Finding the biaxial strain in the (010) plane at which KLaSn2O6 (Amm2) reaches a target density

We determine at what biaxial strain in the (010) plane the density of KLaSn2O6 (Amm2) comes to 6.20 g/cm³ within a tolerance of 0.02 g/cm³. The calculations are carried out with PBE in VASP. Only the settings -2, -1, 0, +1 and +2 % are admissible in the runs, which means that the search proceeds over these values alone.

Starting at 0 %, we obtain 6.12 g/cm³. As the current result is too low and stretching a crystal usually lowers its density, the search continues on the side this indicates, with -1 %. That run gives 6.20 g/cm³. That is close enough to the target, so the search stops at this point, having taken two runs.